Here the aim is to adjust the biaxial strain in the (11-20) plane until the volume per atom of AlIn3O6 (R3) comes within 0.02 Å³ of 11.85 Å³. Each run is a calculation with PBE in VASP. The calculations can be carried out only at the following settings: -2.4, -1.6, -0.8 and 0 %.

A first calculation is made at −2.4 %. The result is 11.63 Å³. The value so far is too low. We know that stretching a crystal usually gives it more volume, so the next setting to try is −1.6 %. It gives 11.74 Å³. The last two runs define a straight line, which crosses the target at approximately −0.80 %. At the nearest available setting, −0.8 %, we obtain 11.86 Å³. The result meets the target of 11.85 Å³ within the tolerance, and no further runs are needed.